Question: at which strain along [001] under uniaxial stress does the mean nearest-neighbour distance of CuF2 (P2_1/c) reach 1.9275 Å, within 0.0006 Å? Calculations with MACE-MPA-0 in MACE 0.3.16 answer it. Settings are limited to -4.5, -3, -1.5 and 0 %.

Starting at 0 % gives 1.9346 Å. Because stretching a crystal usually moves its atoms apart, a value that is too high points to -1.5 % as the next setting. It gives 1.9288 Å. Still short of the target, the search goes further to -3 %: 1.9257 Å. The results for -3 % and -1.5 % lie on either side of the target 1.9275 Å, but neither is within tolerance. The closest is -1.5 % at 1.9288 Å. A straight line between the two results reaches the target at about -2.1 %.